### Finding the thickness of a film with (001) faces that gives ZrAs2 (Pnma) the wanted surface energy

In this exercise, the thickness of a film with (001) faces is varied until the surface energy of ZrAs2 (Pnma) lies within 0.010 J/m² of 0.928 J/m². The surface energy is calculated with PET-OMat-S in UPET 0.3.1. You may choose from 4.5, 9, 13.5 and 18 Å, and no other settings are possible.

A first calculation at 13.5 Å yields 1.172 J/m². This is too high, and a single run does not show which way to go, so a second run is made at 9 Å. It gives 1.144 J/m². Further along the same way, at 4.5 Å, the result is 0.930 J/m². With this, the result is within the tolerance and we stop after three runs.

The table below lists every run described above, in the order in which they were made.

```
thickness (Å)  surface energy (J/m²)
13.5                           1.172
9                              1.144
4.5                            0.930
```